Here the task is to find which biaxial strain in the (110) plane gives GaAlP2 (P-4m2) a mean nearest-neighbour distance of 2.357 Å, within 0.001 Å, and rSCAN calculations in GPAW 26.7.0 do the work. What we have to work with is a fixed set of settings, namely -1.2, 0, +1.2 and +2.4 %.

We start at 0 %, which gives 2.368 Å.
The value so far is too high, and since stretching a crystal usually moves its atoms apart, the next setting to try is -1.2 %, which gives 2.358 Å.
That is within the tolerance of the target, so the search stops here.